### Finding the biaxial strain in the (10-10) plane at which MgZnSe2 (R3m) has the desired band gap

For MgZnSe2 (R3m), the biaxial strain in the (10-10) plane is sought at which the band gap equals 1.430 eV to within 0.010 eV. The calculations use PBEsol in the unnamed code. Runs may be made at 0, +0.8, +1.6 and +2.4 %. No other settings are possible.

At 0 %, the first calculation yields 1.581 eV. The first value, obtained at the extreme setting, exceeds the target. Only one side is left open, and the next run, with +0.8 %, gives 1.505 eV. From a straight line through the last two points, about +1.59 % is expected to meet the target. The nearest setting is +1.6 %, and it gives 1.428 eV. This is within the tolerance, and the search ends here.